The aim was to find, among 12 crystals that contain cobalt, one whose density of states near the Fermi level is 1.295 states/eV per atom to within 0.020 states/eV per atom. I used PBE in FLEUR MaX-R8.1 and calculated one candidate at a time. The crystal structures come from an earlier relaxation with PBEsol.

Below, each candidate is listed with its known mean atomic mass.

\begin{tabular}{lr}
\hline
candidate & mean atomic mass (u) \\
\hline
Al4CoRu (R-3m) & 44.7 \\
CoNiRuSi6 (Imm2) & 43.0 \\
Fe4CoPd (Pm) & 64.8 \\
Al3CoRh (P3m1) & 48.6 \\
Co3Pd (Pmmm) & 70.8 \\
Al3CoNiIr (P3m1) & 65.1 \\
Al6CoNiRu (P3m1) & 42.3 \\
ZnCo2Ge (Heusler) & 64.0 \\
Fe2Co3Pd3 (P-4m2) & 76.0 \\
Fe2Co3Ni3 (Pmmm) & 58.1 \\
Co2AgSn (Pmm2) & 86.1 \\
CoAuB2 (Amm2) & 69.4 \\
\hline
\end{tabular}

Among crystals that contain cobalt, earlier results show that those with a higher mean atomic mass mostly have a higher density of states near the Fermi level. I used this to guide the choice.

A first run for Co3Pd gives 1.014 states/eV per atom.

Since the result is too low, the next candidate has a higher mean atomic mass. I chose Co2AgSn (86.1 u), which gives 1.297 states/eV per atom.

So this is the crystal that the search was meant to find, reached after two runs.